**Selection from crystals of space group R-3m by mean nearest-neighbour distance**

Among 11 crystals of space group R-3m, a mean nearest-neighbour distance of 2.642 Å (tolerance 0.020 Å) is sought. Each candidate is calculated in turn with SevenNet-l3i5 using SevenNet.

The following table gives the known mean atomic mass of every candidate.

| candidate | mean atomic mass (u) |
|---|---|
| YSc2GaN4 | 38.1 |
| Mg2Cu3Au | 72.7 |
| SrCaScReO6 | 45.5 |
| LaTaSe2O2 | 85.0 |
| Al3GaAg4O8 | 44.4 |
| KYS2 | 48.0 |
| LaTaS2O2 | 69.3 |
| TiSnO2 | 49.6 |
| Ga3InCd2O8 | 48.3 |
| Zr2Ti2C3N | 41.0 |
| PtTe | 161.3 |

Trend from earlier results, limited to crystals of space group R-3m: higher mean atomic mass, mostly larger mean nearest-neighbour distance. Candidates are picked accordingly.

For LaTaS2O2, the first candidate, the mean nearest-neighbour distance comes out as 2.440 Å. The value is below the target, so LaTaSe2O2 comes next. Its mean atomic mass, 85.0 u, is higher, and its result is 2.507 Å. To bring the value up, PtTe is taken next, with a higher mean atomic mass of 161.3 u. It gives 2.628 Å. This crystal meets the criterion, so no further candidates are checked.